Here is our question. At which pressure does the lattice parameter a of Sc2GaN3 (Immm) reach 3.08 Å, within 0.01 Å? We answer it with PBEsol calculations in CP2K 2026.2. Keep in mind that only a few settings are available. They are 0, 5, 10 and 20 GPa.

First we try 5 GPa. We obtain 3.10 Å.

The current value is too high. Here the physics helps, since pressure usually shortens the lattice parameters. The next setting is therefore 10 GPa. It gives 3.08 Å. We have hit the target within the tolerance. The search is over.